# Which value of the biaxial strain in the (0001) plane gives RbKSn2O3 (R-3m) the required density

The task: find the biaxial strain in the (0001) plane at which RbKSn2O3 (R-3m) has a density of 4.496 g/cm³, give or take 0.008 g/cm³. Each trial is a PBEsol calculation run in VASP. The available settings are limited to -1, -0.5, 0, +0.5 and +1 %.

As a starting point we take -0.5 %, which gives 4.459 g/cm³. The value so far is too low. Since stretching a crystal usually lowers its density, the next setting should be -1 %. It gives 4.498 g/cm³. The result falls within the tolerance, so the search is finished after two runs. An interpolation between the runs shows that exactly 4.496 g/cm³ would come at about -0.974 %.